Which of the crystals of space group Imm2 meets a set volume per atom

We search 11 crystals of space group Imm2 for one with a volume per atom of 9.9 Å³, within 0.8 Å³, computing candidates one by one with PBE in GPAW 26.7.0. For guidance, the known mean atomic mass of every candidate is listed here.

| candidate | mean atomic mass (u) |
|---|---|
| B5P3N2 | 17.5 |
| GeSb2Te2Se2 | 104.2 |
| InB2Sb3 | 83.6 |
| AlIn4Sb5 | 109.5 |
| Hf2Ti2MoN5 | 61.9 |
| SnPb4Te2SeS2 | 134.6 |
| HfTiPb2O6 | 73.7 |
| Ga2WB2 | 69.0 |
| CoIrRu | 117.4 |
| Si4SnC5 | 29.1 |
| TiAl2Ni2W | 67.2 |

Guiding the search is a trend seen earlier in crystals of space group Imm2, whose members with a higher mean atomic mass mostly show a larger volume per atom.

1. We start with AlIn4Sb5, which gives 34.8 Å³.
2. Too high. Moving to a lower mean atomic mass, we try B5P3N2 (17.5 u) and get 9.3 Å³.

Here the search ends, since this is the crystal that was looked for.